To find which of 11 crystals of space group R3m has a basal-plane product of resistivity and mean free path of 9.766 ×10⁻¹⁶ Ω m² within 0.200 ×10⁻¹⁶ Ω m², I calculated the candidates one by one using Quantum ESPRESSO at the PBEsol level. I list below the Fermi velocity of the candidates, as known from earlier calculations.

| candidate | mean Fermi velocity (×10⁵ m/s) |
|---|---|
| Nb2AlC | 4.891 |
| Ti2AlC | 4.078 |
| HfTaC | 4.181 |
| HfTaCN | 7.883 |
| TiNbN2 | 4.170 |
| HfTiCN | 6.726 |
| V2AlC | 3.248 |
| HfMoC | 3.326 |
| BaZn2Ni | 4.575 |
| Ta2AlC | 5.649 |
| TiNbAsC | 2.980 |

Earlier results for crystals of space group R3m show that those with a higher Fermi velocity mostly have a smaller basal-plane product of resistivity and mean free path, and I used this to guide the choice.

I began with HfTaC, which gave 12.227 ×10⁻¹⁶ Ω m². With the result too high, a higher Fermi velocity was called for, and Ta2AlC (5.649 ×10⁵ m/s) came next, giving 9.707 ×10⁻¹⁶ Ω m². This crystal is the one that was sought, and the search ended after two runs.